For P4Se3S3 (Cm), we searched for the biaxial strain in the (001) plane at which the strain normal to the plane equals -1.415 % to within 0.100 %, using PBE+D3(BJ) as implemented in GPAW. The setting can take only the values -2.4, -1.2, +1.2 and +2.4 %, and no other values were available for the calculations.

Starting at -2.4 %, we obtain 1.161 %.

At this point the value is too high. It is known that a crystal that is stretched in a plane usually gets thinner across it. Following this, we chose +1.2 %, which gives -0.729 %.

The linear estimate based on the last two runs is about +2.5 %. At +2.4 %, the nearest setting available, the result is -1.401 %.

This is within the tolerance, so the search is complete.